The question is which of 12 crystals that contain barium has a bulk modulus of 144.35 GPa, within 5.00 GPa. The bulk modulus was calculated for one candidate at a time, with MACE-MPA-0 in MACE 0.3.16. The table below gives the volume per atom of the candidates, taken from earlier calculations.

```
candidate     structure  volume per atom (Å³)
BaLi4Se2I2       P4/mmm                30.811
Ba2Hf3PbO9       P4/mmm                14.709
Ba2NaBrO6         Fm-3m                14.281
BaEu3O4           Pm-3m                18.083
Ba2YNi4O8          Cmmm                13.939
Ba2ZrSnO6         Fm-3m                15.001
Ba10Al10InSb       Pmm2                32.556
BaSrZrTiO6         Pmm2                14.113
BaSrRu2O6          Amm2                13.191
BaSrTiRuO6        F-43m                12.854
Ba2ScCu3O7         Pmmm                13.362
BaCa2Sb2         Cmc2_1                36.538
```

Earlier results for crystals that contain barium show that those with a larger volume per atom mostly have a lower bulk modulus, and this is used to guide the choice of candidates. For the first candidate, Ba10Al10InSb, the bulk modulus comes out as 30.20 GPa. Too low, so Ba2YNi4O8 was next, as its volume per atom of 13.939 Å³ is smaller. The result was 105.65 GPa. Since the result is below the target, I chose a crystal with a smaller volume per atom, namely BaSrRu2O6 (13.191 Å³), which gave 144.23 GPa. With this result, the crystal sought has been found, after three runs.